The question here: at what share of S replaced by Se does the lattice parameter c of AgGaS2 (I-42d) reach 10.48 Å, within 0.03 Å? We answer it with MACE-MPA-0 calculations in MACE 0.3.16. In this set of calculations, runs are possible at 0, 25, 50, 75 and 100 % and nowhere in between.

At 50 %, the first result is 10.79 Å.

That is too high, and one run cannot tell us which way to go, so we try 0 % next. It gives 10.48 Å.

This lands close enough to 10.48 Å, and we stop.